To find which of 13 sheets that contain molybdenum has a minimum direct gap of 1.192 eV within 0.040 eV, I calculated the candidates one by one using VASP 6.6.1 at the PBE+D3(BJ) level.

For each candidate, the mean nearest-neighbour distance was already available from earlier calculations. These values are as follows.

```
candidate           form  mean nearest-neighbour distance (Å)
WMoTe4      single layer                                 2.74
W2MoTeS5    single layer                                 2.44
Mo3Se2S4    single layer                                 2.43
MoAsBr      single layer                                 2.58
WMoTeS3     single layer                                 2.45
WMoS4           3 layers                                 2.40
V2MoSiO10       2 layers                                 1.68
WMo2Se6     single layer                                 2.53
MoTe2       single layer                                 2.73
MoAsF       single layer                                 2.32
TaNbMo2O11      2 layers                                 1.81
WMoSe3S     single layer                                 2.47
MoPBr       single layer                                 2.51
```

In earlier results for sheets that contain molybdenum, those with a larger mean nearest-neighbour distance mostly had a smaller minimum direct gap. I relied on this when choosing the next candidate.

I began with W2MoTeS5, which gave 1.745 eV.

As the result was above the target, the next candidate needed a larger mean nearest-neighbour distance. WMoTe4, with 2.74 Å, gave 1.165 eV.

That places the crystal within the tolerance, and the search among the candidates ended there.